This part asks at which strain along [100] under uniaxial stress the volume per atom of TiAl2Co2 (I4mm) comes to 12.408 Å³, with a tolerance of 0.007 Å³. To answer this, calculations were run with PBEsol in VASP. It should be kept in mind that runs are possible only at -2, -1, 0, +1 and +2 %.

The value at -2 %, the first setting tried, is 12.366 Å³. The current result is too low. From physics it is known that stretching a crystal usually gives it more volume. Following this, the next run used 0 % and gave 12.444 Å³. From the last two runs, a straight line would reach the target near -0.9 %. Since the nearest available setting is -1 %, the next run uses it and gives 12.405 Å³. The result is within the tolerance, so the search is complete after three runs.

Below, the runs are shown together in one table, in the same order as they were carried out.

| strain (%) | volume per atom (Å³) |
|---|---|
| -2 | 12.366 |
| 0 | 12.444 |
| -1 | 12.405 |